Our aim is to find the share of Sn replaced by Hf at which SnS2 (Fd-3m) has a formation energy of −1.467 eV/atom, within 0.070 eV/atom. To this end we carry out a series of r2SCAN calculations in VASP. We should keep in mind that runs are possible only at 0, 25, 50, 75 and 100 %.

The first run, at 0 %, gives −0.497 eV/atom.

A value that is too high at an end of the range tells us which way to go, since settings exist on one side only. The next step is 50 %, and this run gives −1.104 eV/atom.

A linear estimate from the last two runs places the target near 80 %. The nearest setting we can use is 75 %, and there the calculation gives −1.448 eV/atom.

The result therefore lies close enough to the target of −1.467 eV/atom, and we stop after three runs.